**Effect of strain along [010] under uniaxial stress on the uniaxial stress of CoNiPdSi6 (Imm2)**

Target: a uniaxial stress of 0.827 GPa for CoNiPdSi6 (Imm2), within 0.200 GPa. Setting varied: strain along [010] under uniaxial stress. Method: PBEsol in VASP 6.6.1. Keep in mind that the calculations are available at -1.6, -0.8, +0.8 and +1.6 % and at no other settings.

The first run, at -1.6 %, gives -1.471 GPa. The current value is too low, and more stretching needs more tensile stress. This points to -0.8 % as the next setting. The run gives -0.771 GPa.

The last two runs suggest, by a straight line, a setting of about +1.03 %. At +0.8 %, the closest available, the result is 0.786 GPa. That meets the target within the tolerance, which ends the search after three runs.